Among 10 films with (010) faces that contain sulfur, we seek an electron affinity of 3.90 eV, within 0.05 eV. Each trial is one PBEsol calculation in VASP 6.6.1. From earlier calculations, the candidates have the following values of band gap.

```
candidate,crystal structure,film,band gap (eV)
Li2Ga2Se3S(010),Cm,7.9 Å,1.37
NaBS2(010),P2_1/c,8.2 Å,2.14
Sb4AsPS4(010),Cm,7.9 Å,0.32
Sc2S3(010),C2/m,10.9 Å,1.32
Al2GaInS6(010),Cm,7.4 Å,0.72
Mg2Zn2Te3S(010),Cm,8.5 Å,2.23
ZnCd2SeS2(010),Imm2,18.2 Å,1.28
Mg3Se2S(010),Cmc2_1,10.8 Å,2.72
Ge2SeS(010),Cm,3.8 Å,0.99
InBiS3(010),P2_1/m,7.7 Å,1.77
```

Earlier results for films with (010) faces that contain sulfur show band gap and electron affinity mostly moving in opposite directions: a larger band gap, a smaller electron affinity. The next candidate is chosen accordingly.

First, Mg3Se2S(010). Its electron affinity comes out as 3.54 eV. The result is below the target, so we move to a smaller band gap and take Mg2Zn2Te3S(010), at 2.23 eV. Result: 3.42 eV. With Mg2Zn2Te3S(010), the result departs from the target despite the rule of thumb. Band gap is therefore not everything, and we proceed. To bring the value up, we choose a smaller band gap. InBiS3(010) has 1.77 eV and gives 3.89 eV. The search ends here: this crystal is the one sought, after three runs.